Among 13 crystals of space group P4/mmm, we look for a minimum direct gap of 2.0 eV, give or take 0.1 eV. The candidates are calculated one after another using vdW-DF-cx in SIESTA 5.4.2. Here is the formation energy of each candidate, as found in earlier calculations.

```
candidate   formation energy (eV/atom)
Sc2AlInN4                        -1.48
Ba2ZrPbO6                        -2.76
SrZr2PbO6                        -3.13
SrCaSn2O6                        -2.26
BaSrHf2O6                        -3.65
SrTi2PbO6                        -3.06
Ba2TiPbO6                        -2.66
Ba2HfPbO6                        -2.79
SrCaHf2O6                        -3.55
Sc2AlGaN4                        -1.57
SrHf2PbO6                        -3.21
MgZnO2                           -2.25
Ba3ZrSn2O9                       -2.91
```

In earlier results for crystals of space group P4/mmm, formation energy and minimum direct gap mostly move in opposite directions: a higher formation energy tends to mean a smaller minimum direct gap. The search begins with BaSrHf2O6, which gives 3.9 eV. We need to come down, so we try a higher formation energy: Ba2TiPbO6 at -2.66 eV/atom, which gives 0.9 eV. A straight line through the last two results puts the target at a formation energy of about -3.02 eV/atom. Of the crystals left, SrTi2PbO6 comes nearest, at -3.06 eV/atom, and gives 2.0 eV. That matches the target of 2.0 eV, so this is the crystal we were looking for, found after three runs.